This entry documents a search for the biaxial strain in the (0001) plane at which GaP (R-3m) attains a maximum zone-centre phonon frequency without LO shift of 454.15 cm⁻¹ (tolerance 0.60 cm⁻¹), using PBEsol in VASP. Results exist for the settings 0, +1.2, +2.4 and +3.6 % only. Intermediate settings were not computed.

Starting at 0 %, the value obtained is 458.72 cm⁻¹. The search began at the end of the range of settings. That result exceeded the target, which leaves settings in only one direction. Accordingly, +1.2 % followed, with a result of 454.27 cm⁻¹. The search therefore ends, having required two runs in total.